### Searching crystals that contain zinc for a wanted bulk modulus

Task: which of 14 crystals that contain zinc has a bulk modulus of 123 GPa, within 5 GPa? We calculate the bulk modulus with r2SCAN in the unnamed code, one candidate at a time. Earlier calculations give the formation energy of each candidate. The table lists them.

\begin{tabular}{lr}
\hline
candidate & formation energy (eV/atom) \\
\hline
ZnSiN2 (R3m) & -0.6352 \\
MgZnO2 (Pmc2\_1) & -2.2513 \\
ScZnAlO4 (Imma) & -2.9933 \\
ZnTe2O5 (Pbcn) & -1.2118 \\
ZnSnO3 (R32) & -1.7151 \\
ZnTe (zinc blende) & -0.5648 \\
Li4Zn4As3P (P-43m) & -0.6314 \\
Zn2Ge (antifluorite) & 0.0818 \\
Mg3ZnO4 (Pm-3m) & -2.6148 \\
ZnCd3O4 (P-43m) & -1.2650 \\
MgZn2Se3 (P3m1) & -1.0393 \\
Zn3Pt2 (P6\_3/mmc) & -0.3475 \\
Zn6SnO8 (Fm-3m) & -1.5418 \\
ZnO (P6\_3mc) & -1.6269 \\
\hline
\end{tabular}

This rule holds for crystals that contain zinc in earlier results: if the formation energy is higher, the bulk modulus is mostly lower. It guides the search. Candidate 1 is Zn2Ge. We get a bulk modulus of 74 GPa. The value is below the target. So the next crystal should have a lower formation energy. ZnSiN2 has -0.6352 eV/atom, and it gives 189 GPa. The linear estimate for the formation energy is about -0.2237 eV/atom. No crystal left matches it exactly. Zn3Pt2 comes closest with -0.3475 eV/atom and gives 123 GPa. This matches the target of 123 GPa. The search ends here.